The question is at which strain along [11-20] under uniaxial stress the uniaxial stress of VSnSe4 (P-3m1) reaches −1.39 GPa, within 0.20 GPa. I answer it with PBE+D3(BJ) calculations in VASP. My calculations are restricted to the settings -2, -1, +1 and +2 %, so I cannot evaluate any value in between.

I start at +2 %. The result is 1.32 GPa. The result so far is too high. Since more stretching needs more tensile stress, I move to +1 %, which gives 0.67 GPa. The linear estimate from the last two runs is about −2.2 %. The closest setting is −2 %. It gives −1.82 GPa. Between −2 % and +1 % the target is crossed, so I choose −1 % next. The result is −0.83 GPa. Result of the search: no setting qualifies. The target of −1.39 GPa sits between the values from −2 % and −1 %, two neighbouring settings, and both miss the tolerance. The best I have is −2 %, at −1.82 GPa. A straight line through both results crosses −1.39 GPa at about −1.6 %.